## Finding the pressure that gives Al4In3As4P3 (R3m) the wanted lattice parameter a

Goal: find the pressure at which Al4In3As4P3 (R3m) has a lattice parameter a of 4.009 Å, give or take 0.004 Å. Method: PBE+D3(BJ) in SIESTA. The runs are limited to the following settings: 0, 1.5, 3 and 4.5 GPa.

Starting at 0 GPa gives 4.087 Å. The value so far is too high. Since pressure usually shortens the lattice parameters, the next run goes to 1.5 GPa, which gives 4.059 Å. A straight line through the last two runs reaches the target at about 4.2 GPa. The nearest available setting is 4.5 GPa, which gives 4.009 Å. That is within the tolerance, so the search stops here.

The table below lists every run so far, oldest first.

| pressure (GPa) | a (Å) |
|---|---|
| 0 | 4.087 |
| 1.5 | 4.059 |
| 4.5 | 4.009 |